Target: a lattice parameter c of 20.77 Å for Cd2HgS3 (P3m1), within 0.05 Å. The setting to vary is the share of S replaced by Se. All runs use PBE in VASP. Settings are fixed in advance. They are 0, 16.7, 66.7, 83.3 and 100 %, and runs are possible at these only.

The opening run uses 66.7 %. It yields 21.27 Å.

The value is too high. With only one run, the right direction is unclear. The second run, at 16.7 %, gives 20.78 Å.

This is within the tolerance. The search ends.